Using GFN1-xTB in tblite, I searched for the biaxial strain in the (001) plane at which the calculated effective hole mass of Si2GeN4 (Pm) equals 1.931 mₑ to within 0.006 mₑ. Calculations can be carried out only at the following settings: -0.8, 0, +0.8 and +1.6 %.

I started the search at 0 %, which gave 1.982 mₑ. With the result above the target and no direction yet known, I tried -0.8 % next, which gave 2.046 mₑ. From a linear estimate through the last two points, the target should lie at roughly +0.64 %. I chose +0.8 % as the nearest available setting, which gave 1.946 mₑ. The result approached the target but did not reach it. Going on to +1.6 % gave 1.931 mₑ. With this value inside the tolerance, I stopped the search after four runs in total.